### Tuning the density of TaWN2 (Pmm2) by biaxial strain in the (010) plane

At which biaxial strain in the (010) plane does the density of TaWN2 (Pmm2) reach 15.046 g/cm³, within 0.030 g/cm³? Calculations with PET-OMat-S in UPET 0.3.1 answer this. Runs are available only at 0, +1, +2 and +3 %.

The run at +3 % comes first and gives 14.673 g/cm³.
So far the value was too low. The next setting, +2 %, lies on the side indicated by the fact that stretching a crystal usually lowers its density. Its result was 14.864 g/cm³.
By a straight line through the two latest values, the target lies at about +1.0 %. At +1 %, the nearest setting, the result is 15.061 g/cm³.
This is within the tolerance. The search ends after three runs.